The question was at which shear strain between [100] and [010] the mean nearest-neighbour distance of Al2Ni (P2_1/m) reached 2.508 Å, within 0.001 Å. I answered it with calculations using revPBE in SIESTA 5.4.2. I was limited to runs at 0, +1.12, +2.25 and +3.38 %, so no intermediate settings were tried.

Starting at +2.25 %, I got 2.513 Å. The value was above the target, but a single run gave no direction, so I tried +3.38 % as well. That gave 2.508 Å. That matched the target of 2.508 Å within the tolerance, so I stopped.